Among 12 crystals of space group Fd-3m that contain oxygen, one with a volume per atom of 24.818 Å³ within 0.300 Å³ is the goal. We compute the volume per atom candidate by candidate with LAK in VASP 6.6.1. Each candidate's mean atomic mass is known in advance, as the following table shows.

```json
[
  {"candidate": "Ti2Bi2O7", "mean atomic mass (u)": 56.88},
  {"candidate": "KTaO3", "mean atomic mass (u)": 53.61},
  {"candidate": "TiO2", "mean atomic mass (u)": 26.62},
  {"candidate": "NaTaO3", "mean atomic mass (u)": 50.39},
  {"candidate": "TaTlO3", "mean atomic mass (u)": 86.67},
  {"candidate": "Ru2Bi2O7", "mean atomic mass (u)": 66.55},
  {"candidate": "CsAlO2", "mean atomic mass (u)": 47.97},
  {"candidate": "LiTaO3", "mean atomic mass (u)": 47.18},
  {"candidate": "Sn2Bi2O7", "mean atomic mass (u)": 69.76},
  {"candidate": "RbAlO2", "mean atomic mass (u)": 36.11},
  {"candidate": "GeO2", "mean atomic mass (u)": 34.88},
  {"candidate": "Rh2Bi2O7", "mean atomic mass (u)": 66.89}
]
```

For crystals of space group Fd-3m that contain oxygen, earlier results link a higher mean atomic mass to a smaller volume per atom in most cases, and the search relies on this link.

For the first candidate, RbAlO2, the calculation gives 16.219 Å³.

The value lies below the target, and TiO2, with a lower mean atomic mass of 26.62 u, comes next. The calculation yields 24.801 Å³.

This crystal is the one the search looks for, so the search ends.